This search looks among 12 crystals of space group C2/m for an effective hole mass of 1.872 mₑ, within 0.060 mₑ, calculating one candidate at a time with PBE in VASP.

Earlier calculations give the band gap for each candidate, as listed below.

\begin{tabular}{lr}
\hline
candidate & band gap (eV) \\
\hline
LiAg3I4 & 1.196 \\
Sc4GaN5 & 0.450 \\
Na2MgSnSe4 & 0.306 \\
TiSi3O8 & 1.728 \\
Y6GaInN8 & 0.875 \\
Sc2Al2GaN5 & 1.049 \\
Lu4ZrSe4O4 & 0.670 \\
TiPt2SnS8 & 0.388 \\
Cd2SeSO8 & 1.981 \\
Pb6Te5O & 0.664 \\
Lu6TaNbO14 & 3.062 \\
Y6AlGaN8 & 0.568 \\
\hline
\end{tabular}

Guiding the choice here is a trend from earlier results for crystals of space group C2/m, in which a larger band gap mostly comes with a larger effective hole mass.

First, Y6AlGaN8 is calculated, giving 0.461 mₑ. Cd2SeSO8 follows, as its band gap of 1.981 eV is larger and the last result was too low. The result is 1.892 mₑ. Here the result falls within the tolerance, identifying this crystal as the one looked for.